# How I found the biaxial strain in the (001) plane for a chosen volume per atom in AlRu (CsCl type)

To find the biaxial strain in the (001) plane that brings the volume per atom of AlRu (CsCl type) to 13.116 Å³ (within 0.020 Å³), I ran a series of r2SCAN calculations in the unnamed plane-wave code. I can only run the calculations at -3, -2, -1 and 0 %, so the answer has to come from one of those settings.

My first run was at 0 %, which gives 13.259 Å³. At this point the value is too high. Since stretching a crystal usually gives it more volume, I moved to -2 %, which gave 12.975 Å³.

A linear estimate from the last two runs gives roughly -1.0 %, so the next run was at -1 %, the closest I can do, with 13.115 Å³. That is within the tolerance, so I stopped there.